The volume per atom of TiCrAlC (P3m1) should come to 11.912 Å³, within 0.020 Å³. I searched for the strain along [0001] under uniaxial stress that does this, using PBEsol in Quantum ESPRESSO. The calculations can only be done at -3, -1.5, 0, +1.5 and +3 %, so those are the values to pick from.

First I tried 0 %. The result was 12.056 Å³. We are too high at this point. It is known that stretching a crystal usually gives it more volume. That points to −3 %, which gives 11.876 Å³. The target lies between the results at −3 % and 0 %. So I tried −1.5 %, which lies between them. It gave 11.961 Å³. Neither −3 % nor −1.5 % is within the tolerance, though 11.912 Å³ lies between their results. They are neighbours, so nothing is left to try. The nearer one is −3 %, at 11.876 Å³. A linear estimate gives about −2.4 %.

The table below lists every run in order.

| strain (%) | volume per atom (Å³) |
|---|---|
| 0 | 12.056 |
| −3 | 11.876 |
| −1.5 | 11.961 |